# Matching a target band gap within a set of crystals that contain antimony

The question here is which of 9 crystals that contain antimony has a band gap of 0.42 eV, within 0.05 eV, where the band gap is calculated with HSE06 in VASP 6.6.1 one candidate at a time. The geometries were taken from an earlier relaxation with r2SCAN. The mean atomic mass is already known for every candidate and is listed below.

| candidate | mean atomic mass (u) |
|---|---|
| NaPbSb (P4/nmm) | 117 |
| Al5GaSb6 (P-4m2) | 78 |
| GaGeSnSb3Te8 (Pm) | 118 |
| In5SbAs3P (Cm) | 95 |
| Ga5SbAs2P2 (Imm2) | 68 |
| Ga4BSb2As3 (R3m) | 76 |
| In4SbP3 (P-43m) | 84 |
| In4SbAs3 (Amm2) | 101 |
| AlIn2Sb3 (P3m1) | 104 |

Among crystals that contain antimony, a higher mean atomic mass has mostly gone together with a smaller band gap in earlier results. We use this to choose the next candidate.

A first calculation for Ga5SbAs2P2 gives a band gap of 1.33 eV. Because the result is too high, we choose In5SbAs3P next, whose mean atomic mass of 95 u is higher. Its value is 0.38 eV. This crystal meets the tolerance, and the search closes after two runs.